# Finding the biaxial strain in the (0001) plane that gives Zr2Ta3C5 (R-3m) the wanted mean nearest-neighbour distance

For Zr2Ta3C5 (R-3m), I'm looking for the biaxial strain in the (0001) plane that gives a mean nearest-neighbour distance of 2.259 Å ± 0.002 Å, using MACE-MPA-0 in MACE 0.3.16. Calculations were possible at -3.6, -2.4, -1.2 and 0 %, and at no other settings.

Starting at -2.4 % gives 2.239 Å. Stretching a crystal usually moves its atoms apart. Given that the value is too low, 0 % is the sensible next setting, and it gives 2.263 Å. Target is somewhere between -2.4 % and 0 %. Next run at -1.2 %: 2.251 Å. The target of 2.259 Å lies between the results for -1.2 % and 0 %, which are neighbouring settings, but neither result is within the tolerance. The closest is 0 %, with 2.263 Å. A straight line between the two results reaches the target at about -0.4 %.